Here the question is which of 11 crystals that contain molybdenum gives a minimum direct gap of 0.739 eV. A deviation of 0.060 eV is allowed. The minimum direct gap is calculated candidate by candidate, using PBE in CP2K. A separate method was used for the structures. They were relaxed with rev-vdW-DF2 first.

Each candidate comes with a known mean atomic mass. The values are listed here.

```
candidate,structure,mean atomic mass (u)
WMoO6,Pm,47
WMo2S6,P3m1,63
WMo2Se2S4,P3m1,74
WMo2Se6,P3m1,94
Mo4Te5Se3,P3m1,105
WMoTe4,Pmmn,132
WMo2Te6,P3m1,127
WMoO4,P-6m2,57
WMo2O6,P3m1,52
W2Mo2Te7Se,P3m1,128
WMoO6,Pmc2_1,47
```

Earlier results for crystals that contain molybdenum show a trend. Those with a higher mean atomic mass mostly have a smaller minimum direct gap. This guides the choice.

Start with WMo2Se2S4. The calculation gives 0.910 eV. The value is too high. The next crystal, WMo2Se6, has a higher mean atomic mass: 94 u. It gives 1.304 eV. Against the rule of thumb, WMo2Se6 moved the result away from the target. The mean atomic mass is not the only factor. The search continues. To lower the result, the next candidate has a higher mean atomic mass: W2Mo2Te7Se at 128 u, yielding 0.776 eV. The search ends here. This crystal is the one sought.